Task: search 11 crystals that contain platinum for a maximum zone-centre phonon frequency without LO shift of 288.04 cm⁻¹ within 6.00 cm⁻¹, running PET-OMat-S in UPET for one candidate at a time. The table below lists the mean atomic mass of each candidate, known in advance.

| candidate | mean atomic mass (u) |
|---|---|
| Al6Cu3PtRu2 (P4/mmm) | 62.48 |
| Mn2Fe2Ni3Pt (Amm2) | 74.09 |
| MnAlPtSn (F-43m) | 98.93 |
| Ni3Pt3Si2Ge (P-6) | 98.90 |
| ZnAl3Pt12 (P4/mmm) | 155.46 |
| PtAs2 (Pa-3) | 114.97 |
| CoNi3Pt4 (P4mm) | 126.92 |
| Ag3Pt (Cu3Au type) | 129.67 |
| FePd4Pt3 (I4/mmm) | 133.35 |
| Fe4Ni3Pt (C2/m) | 74.32 |
| GdFePt (Imma) | 136.06 |

Use the trend found earlier for crystals that contain platinum: a higher mean atomic mass mostly means a lower maximum zone-centre phonon frequency without LO shift.

1. The first candidate is FePd4Pt3, with a maximum zone-centre phonon frequency without LO shift of 219.14 cm⁻¹.
2. Since the value is too low, MnAlPtSn follows, its mean atomic mass being lower at 98.93 u. It yields 210.44 cm⁻¹.
3. The value for MnAlPtSn is further off than before, against the rule of thumb. Mean atomic mass is not all that matters, and the search continues. Since the value is too low, Al6Cu3PtRu2 follows, its mean atomic mass being lower at 62.48 u. It yields 402.63 cm⁻¹.
4. The last two results, on a straight line, meet the target at a mean atomic mass of about 84.21 u. Nearest among those left: Fe4Ni3Pt, 74.32 u, giving 286.38 cm⁻¹.

This crystal meets the tolerance and ends the search.